# Matching a target minimum direct gap within crystals of three elements

Among 10 crystals of three elements, we look for a minimum direct gap of 0.60 eV, within 0.10 eV, by computing one candidate at a time with r2SCAN+D3(BJ) in GPAW. The crystal structures come from a prior relaxation with r2SCAN. The following table gives the known mean atomic mass of each candidate.

```
candidate	structure	mean atomic mass (u)
Al3As2P	I-4m2	43.63
Ga5InP6	P3m1	54.11
K6ZnS4	P6_3mc	38.93
LiSbS2	P3m1	48.21
KCdI3	cubic perovskite	106.44
CsIO3	R3m	61.56
NaSbS2	C2/m	52.22
BAsO4	I-4	24.95
KGeI3	cubic perovskite	98.49
LiAsSe2	Cc	59.95
```

The choice of candidates follows a trend seen in earlier results for crystals of three elements. In these, a higher mean atomic mass usually comes with a smaller minimum direct gap.

We start with LiAsSe2 and obtain a minimum direct gap of 0.97 eV.

The result lies above the target, which points to CsIO3 with its higher mean atomic mass of 61.56 u. It yields 3.42 eV.

CsIO3 departs from the expected trend and moves the value away from the target. Other factors than the mean atomic mass play a role, and the search continues. Since the result is too high, the next candidate has a higher mean atomic mass. KCdI3 (106.44 u) gives 0.69 eV.

This makes it the crystal sought, and the search stops here.